**Finding the biaxial strain in the (001) plane that gives Hf4TeSe6S (Pm) a chosen volume per atom**

For Hf4TeSe6S (Pm), we searched for the biaxial strain in the (001) plane at which the volume per atom equals 24.06 Å³ to within 0.07 Å³, using PBE+D3(BJ) as implemented in VASP 6.6.1. Runs could be performed only at -1.2, 0, +1.2 and +2.4 %.

We started at 0 %, which gives 24.52 Å³.

Our value is too high. We know that stretching a crystal usually gives it more volume, so the next setting to try is -1.2 %, and it yields 24.05 Å³.

This is within the tolerance, so the search is complete.

If one interpolates between the runs, 24.06 Å³ is reached exactly at roughly -1.17 %.